The task is to find the pressure at which ScP2S4I (P4/mmm) has a density of 3.24 g/cm³, within 0.02 g/cm³. The calculations use r2SCAN in VASP. Runs are possible only at 0, 1.5, 3, 4.5 and 6 GPa.

The first run is at 0 GPa and gives 3.06 g/cm³.
So far the value is too low. It is known that pressure raises the density. This points to 3 GPa as the next setting. The result is 3.23 g/cm³.
This matches the target of 3.24 g/cm³ within the tolerance. The search stops here.